MoP (WC type): biaxial strain in the (0001) plane required for a given density of states near the Fermi level

Task: find the biaxial strain in the (0001) plane at which the density of states near the Fermi level of MoP (WC type) reaches 0.384 states/eV per atom, within 0.004 states/eV per atom. Calculations use PBEsol in VASP. Only -2, -1, 0, +1 and +2 % are available as settings for the runs.

The first run, at -1 %, gives 0.366 states/eV per atom.

The value falls short of the target. To establish which way to go, a run at 0 % follows. It gives 0.386 states/eV per atom. This agrees with the target within tolerance, which ends the search.